Target maximum zone-centre phonon frequency without LO shift among crystals of space group Cmcm

Using PBEsol in Quantum ESPRESSO, we look through 13 crystals of space group Cmcm one by one for a maximum zone-centre phonon frequency without LO shift of 399 cm⁻¹, within 20 cm⁻¹.

Earlier calculations give the following volumes per atom for the candidates.

```
candidate	volume per atom (Å³)
ZrSi	17.22
CsCuSe2	37.80
CsCuS2	33.66
CsCu2I3	33.25
TiSi2	13.90
ZrPt	18.64
LiTaO3	13.93
CaGe	24.00
PbBiClO2	19.20
LaAu	26.61
KAgO2	18.73
CsAuO	29.51
InI	34.64
```

For crystals of space group Cmcm, previous results suggest that the maximum zone-centre phonon frequency without LO shift is usually lower when the volume per atom is larger. This steers the search.

The first candidate is CaGe, and its maximum zone-centre phonon frequency without LO shift comes out as 222 cm⁻¹. This is below the target, so we move to a crystal with a smaller volume per atom, namely ZrSi (17.22 Å³), which gives 406 cm⁻¹. That matches the target of 399 cm⁻¹, and the search stops after two runs.